Finding the biaxial strain in the (0001) plane that gives HfSnO3 (R-3) a target band gap

The search looks for the biaxial strain in the (0001) plane that brings the band gap of HfSnO3 (R-3) to 2.39 eV within 0.02 eV, using rev-vdW-DF2 calculations in VASP. The available settings are -3, -1.5, 0, +1.5 and +3 %. Runs at other settings are not possible.

Run 1 at 0 %: 2.30 eV. The value is too low. With only one run the direction is unknown, so the next run probes +1.5 % and gives 2.39 eV. This meets the target 2.39 eV within the tolerance. The search ends here, after two runs.